The search is for one of 11 crystals that contain phosphorus with a minimum direct gap of 0.534 eV, give or take 0.060 eV. Each candidate is calculated in turn with SCAN in VASP. Before these calculations, the structures had been relaxed with PBEsol. Each candidate's mean atomic mass is known in advance, as the table shows:

```
candidate    structure  mean atomic mass (u)
LiZnPS4            I-4                  33.1
GaInAsP           Pmm2                  72.6
Ga3P2N            Imm2                  47.5
Al2Ga2InP5        Imm2                  46.3
Al2GaIn2P5          Cm                  50.8
Al3Sb2P         Cmc2_1                  59.2
GaIn2As2P         Imm2                  80.0
Al2Ga4As3P3         Pm                  54.2
InB2PN2             Cm                  32.6
AlInSbP           Pmm2                  73.6
Al3AsPN           Imm2                  33.5
```

Previous results give us a rule of thumb for crystals that contain phosphorus. When their mean atomic mass is higher, their minimum direct gap is mostly smaller, and this guides the choice.

The first candidate is InB2PN2, with a minimum direct gap of 1.095 eV. That is too high, so the next pick has a higher mean atomic mass: Al2Ga2InP5, at 46.3 u. It gives 1.719 eV. So Al2Ga2InP5 went the wrong way. The rule of thumb does not always hold, and the mean atomic mass is only part of the picture. Since the result is above the target, we pick GaInAsP, with a higher mean atomic mass of 72.6 u. Result: 0.602 eV. A straight line through the last two results puts the target at a mean atomic mass of about 74.2 u. Of the crystals left, AlInSbP comes closest, at 73.6 u, and it gives 0.495 eV. This is the crystal we were looking for.